## Search for the strain along [001] under uniaxial stress that gives Ge2Bi2O7 (Fd-3m) a target volume per atom

The question is at which strain along [001] under uniaxial stress the volume per atom of Ge2Bi2O7 (Fd-3m) reaches 12.011 Å³, within 0.009 Å³. Calculations with r2SCAN in VASP 6.6.1 answer it. Calculations can be performed at -1.2, 0, +1.2 and +2.4 % and at no other setting.

Run 1: 0 %. Result: 11.960 Å³. Status: the value is too low. Known relation: stretching a crystal usually gives it more volume. Next setting: +2.4 %. Result: 12.076 Å³. By a straight line through the last two points, the target lies near +1.1 %. +1.2 % is the nearest setting available. It yields 12.017 Å³. The tolerance is met. The search concludes with three runs in total.